Which of these 13 point defects in crystals that contain oxygen reaches a defect formation energy of 6.626 eV? A miss of up to 0.300 eV is allowed. We compute the defect formation energy of one candidate after another, using MACE-MPA-0+D3(BJ) in MACE.

We start from known values. Earlier calculations give the outward shift of the neighbours listed here for each candidate.

| candidate | crystal structure | defect | mean outward shift of neighbours (Å) |
|---|---|---|---|
| ZnO | Immm | O vacancy, −1% biaxial strain in the (110) plane, cell of 31 atoms | -0.075 |
| MgSb2O6 | P4_2/mnm | O vacancy (site 1 of 2), cell of 35 atoms | 0.077 |
| Zr2SiGeO8 | Cmm2 | O vacancy (site 3 of 4), cell of 23 atoms | -0.061 |
| HfTiO4 | P2_1 | Hf-on-Ti antisite, cell of 24 atoms | 0.056 |
| CdGeH2O4 | Pm | Cd vacancy, cell of 31 atoms | -0.112 |
| Sc2AlGaO6 | R3 | Al-on-Sc antisite (site 2 of 2), cell of 40 atoms | -0.121 |
| ScBiTeO2 | Fmm2 | Sc vacancy, −2% biaxial strain in the (110) plane, cell of 24 atoms | 0.123 |
| Ba3Si6N4O9 | P3 | O vacancy (site 1 of 3), cell of 43 atoms | -0.207 |
| ZrHfSiGeO8 | I-4 | Zr-on-Hf antisite, cell of 48 atoms | 0.021 |
| TiSi3O8 | Cmmm | O vacancy (site 1 of 3), cell of 23 atoms | 0.051 |
| InGaZnO4 | R3m | In vacancy, cell of 27 atoms | 0.264 |
| LaYAl2O6 | R32 | La vacancy, cell of 39 atoms | 0.085 |
| TaInO4 | P2/c | In-on-Ta antisite, cell of 24 atoms | 0.138 |

Earlier work on point defects in crystals that contain oxygen helps here. In those crystals, the defect formation energy mostly rises as the outward shift of the neighbours rises. So we pick candidates accordingly.

1. We begin with the In vacancy in InGaZnO4. It gives 8.249 eV.
2. That is too high. So we pick a crystal with a smaller outward shift of the neighbours: the In-on-Ta antisite in TaInO4, whose outward shift of the neighbours is 0.138 Å. It gives 8.386 eV.
3. The In-on-Ta antisite in TaInO4 does not follow the rule of thumb. Its result is further from the target. Other things besides the outward shift of the neighbours matter, so we press on. A smaller outward shift of the neighbours should bring the value down. So we try the O vacancy in MgSb2O6, at 0.077 Å. The result is 4.102 eV.
4. The last two results, joined by a straight line, point to an outward shift of the neighbours of roughly 0.113 Å. Next: the Sc vacancy in ScBiTeO2 (0.123 Å), result 6.752 eV.

That matches 6.626 eV. The search ends after four runs.